Which of 12 crystals of four elements has a shear modulus of 24 GPa, to within 3 GPa? Candidates are calculated one after another with PBEsol in VASP.

The table below shows the volume per atom of each candidate, as obtained in earlier calculations.

| candidate | structure | volume per atom (Å³) |
|---|---|---|
| Ba2TaAsO6 | Fm-3m | 14.07 |
| Ti2GeSnO8 | Immm | 10.60 |
| MgGa2GeN4 | I-4 | 11.52 |
| Ga4Sb2AsP | P-42m | 24.80 |
| Hf3TiNi4Sn4 | P-43m | 17.97 |
| Be2Cd3Se4S | I-4m2 | 22.55 |
| AlB4As2P3 | R3m | 13.98 |
| GaInCu2O4 | P2/m | 12.28 |
| BaSrMo2O8 | I-4 | 15.38 |
| Mg3CdSeS3 | P3m1 | 23.94 |
| Al2InSb2As | Cm | 28.62 |
| Al3InAs2N2 | P-4m2 | 16.42 |

In earlier results for crystals of four elements, those with a larger volume per atom have, for the most part, a lower shear modulus. The selection of candidates takes this into account.

The initial calculation, for GaInCu2O4, returns 47 GPa. Too high, so Al3InAs2N2 is tried next, with a larger volume per atom of 16.42 Å³. Its result is 50 GPa. The result for Al3InAs2N2 runs against the expected trend, moving away from the target. The volume per atom therefore offers only partial guidance, and the search continues. With the value too high, Be2Cd3Se4S is chosen next for its larger volume per atom of 22.55 Å³. The calculation returns 23 GPa. This lies within the tolerance around the target of 24 GPa, so this crystal is the one sought. The search required three runs.